# YAlN2 (P3m1): adjusting pressure to reach a set lattice parameter a

This search aimed to find the pressure that brings the lattice parameter a of YAlN2 (P3m1) to 3.43 Å, within 0.01 Å. All runs used PBEsol in VASP. The possible settings were 0, 1.5, 3 and 6 GPa, and runs were restricted to these.

We started at 6 GPa, which gave 3.41 Å. Because pressure usually shortens the lattice parameters and the last result was too low, the next setting followed directly: 3 GPa. Its run gave 3.43 Å. It lay within the tolerance, and the search stopped there.